Selecting from crystals that contain hafnium by density

Which of 16 crystals that contain hafnium has a density of 8.42 g/cm³, within 0.10 g/cm³? The density is calculated for one candidate at a time with PBE+D3(BJ) in VASP. The mean atomic mass of each candidate is already known and is listed below.

```
candidate     structure  mean atomic mass (u)
HfSiTe           P4/nmm                111.39
HfSe2              Pa-3                112.14
HfCl3             P-31m                 71.21
ZrHfPt2Se8         C2/m                107.64
ZrHf2Se5S          P3m1                 97.24
HfSeS              P3m1                 96.51
Hf2VTe3Se3         P3m1                114.18
HfSeS              C2/m                 96.51
HfW3Te2Se6         Pmm2                121.59
HfTaSe4            P2/m                112.55
Hf2TaSe4S2           Cm                101.99
Hf3Te4             R-3m                149.41
HfMoS4             C2/m                 67.11
HfMoSe4            P2/m                 98.39
Hf3Ta2Te2Se8       P3m1                118.96
HfSn2Se6           C2/m                 98.86
```

Among crystals that contain hafnium, a higher mean atomic mass has in earlier results mostly gone together with a higher density. The search makes use of this tendency.

For the first candidate, Hf3Te4, the density comes out as 9.24 g/cm³.

Since the value exceeds the target, the next candidate has a lower mean atomic mass. This is HfW3Te2Se6 (121.59 u), which yields 9.25 g/cm³.

HfW3Te2Se6 does not follow the expected trend: its result lies further from the target. This shows that mean atomic mass is not all that counts. The search continues. Being too high, the last result points to a lower mean atomic mass. ZrHfPt2Se8, with 107.64 u, is calculated next and gives 8.02 g/cm³.

The straight line through the two most recent results reaches the target near a mean atomic mass of 112.18 u. HfSe2, with 112.14 u, is the closest candidate left. Its result is 8.00 g/cm³.

For HfSe2, the result departs from the target despite the trend, which indicates that factors other than mean atomic mass play a part. The search goes on. Being too low, the last result points to a higher mean atomic mass. Hf3Ta2Te2Se8, with 118.96 u, is calculated next and gives 8.35 g/cm³.

This is the crystal that was sought, and the search ends here.